Target: an elastic constant C13 of 37 GPa, within 4 GPa. Candidates: 11 crystals that contain gallium. Method: PBE in Quantum ESPRESSO, one candidate per run. Values of formation energy for each candidate, from earlier calculations, are listed below.

```
candidate           formation energy (eV/atom)
GaAlN2 (P4/mmm)                         -0.555
Ga2MoO6 (P4_2/mnm)                      -1.764
AlGaInSb3 (P3m1)                        -0.124
SrGa2P2 (P6_3/mmc)                      -0.677
GaIn2Sb3 (P3m1)                         -0.116
AlGaInP3 (P3m1)                         -0.398
Al2GaInSb4 (P-4m2)                      -0.147
Al2GaP3 (P3m1)                          -0.566
GaInP2 (P-4m2)                          -0.311
AlGaInAs3 (P3m1)                        -0.324
YGaP2 (P-4m2)                           -0.612
```

Earlier results show that elastic constants C13 of crystals that contain gallium mostly fall as their formation energies rise. The choice of candidates follows this.

The search starts with AlGaInSb3, which gives 22 GPa. The result falls short of the target. The next candidate has a lower formation energy: AlGaInAs3 (-0.324 eV/atom), which gives 29 GPa. A linear estimate from the last two results gives a formation energy of roughly -0.553 eV/atom. The closest remaining candidate is GaAlN2 (-0.555 eV/atom), with a result of 166 GPa. Too high. Moving to a higher formation energy, the next run is AlGaInP3 (formation energy -0.398 eV/atom), with a result of 36 GPa. This crystal is the one sought, and the search ends.